For NiSb (NiAs type), the task is to find the pressure at which the minimum optical phonon frequency equals 136 cm⁻¹ to within 3 cm⁻¹. The runs below are PET-OMat-S calculations done in UPET 0.3.1. The set of allowed settings is limited to 0, 5, 10, 15 and 20 GPa.

The search begins with a run at 0 GPa, which gives 129 cm⁻¹.

The first run was made at an extreme setting, and the result was below the target. This leaves settings on one side only. We therefore try 5 GPa next and obtain 142 cm⁻¹. Neither 0 GPa nor 5 GPa gives a result within the tolerance, although 136 cm⁻¹ lies between their results and no setting exists between them. Of the two, 5 GPa is closer, with 142 cm⁻¹. If we draw a straight line between the two results, it meets the target at about 2.7 GPa.